# Finding the biaxial strain in the (001) plane at which SrSe (rock salt) reaches a target basal-plane lattice thermal conductivity at 300 K

We wanted to find the biaxial strain in the (001) plane at which the basal-plane lattice thermal conductivity at 300 K of SrSe (rock salt) came to 18.55 W/(m K), within 0.60 W/(m K), and answered this with PET-OMat-S calculations in UPET. The available settings were -3, -1.5, +1.5 and +3 %, and no calculations were made between or beyond them.

We began at +1.5 % and obtained 8.54 W/(m K).

As the first value was too low and its trend unknown, a second run was made at -3 %, which gave 18.67 W/(m K).

The value was within the tolerance of the target, which ended the search.

An interpolation between the runs placed the exact value of 18.55 W/(m K) at about -2.95 %.